## Finding the pressure that gives HfWO5 (Pmn2_1) a chosen mean nearest-neighbour distance

To find where the mean nearest-neighbour distance of HfWO5 (Pmn2_1) equals 1.8887 Å within 0.0010 Å, we vary the pressure and calculate each setting with PBE in VASP. We compute this quantity only at 0, 4, 8 and 16 GPa.

Starting at 0 GPa, we obtain a value of 1.9031 Å.

The value so far is too high. Since pressure usually brings the atoms closer together, the next run uses 8 GPa, which gives 1.8884 Å. This result lies within the tolerance, and the search ends.